In this part we want to find the thickness of a film with (0001) faces at which the mean nearest-neighbour distance of Cu (P6_3/mmc) reaches 2.539 Å, within 0.001 Å. To answer this we ran calculations with EAM in LAMMPS. The runs were limited to 6.2, 10.4, 14.5 and 18.7 Å, so no other settings were available to us.

The first run, at 6.2 Å, gives 2.526 Å. The value from the first run, at the extreme setting, was too low. With only one direction left to go, we moved on to 10.4 Å. This run gave 2.533 Å. The last step went the right way but not far enough, so we went on to 14.5 Å. It gives 2.539 Å. That is within the tolerance, so the search stops here.

All of the runs described so far are summarised in the table below, in the order in which they were made.

| thickness (Å) | mean nearest-neighbour distance (Å) |
|---|---|
| 6.2 | 2.526 |
| 10.4 | 2.533 |
| 14.5 | 2.539 |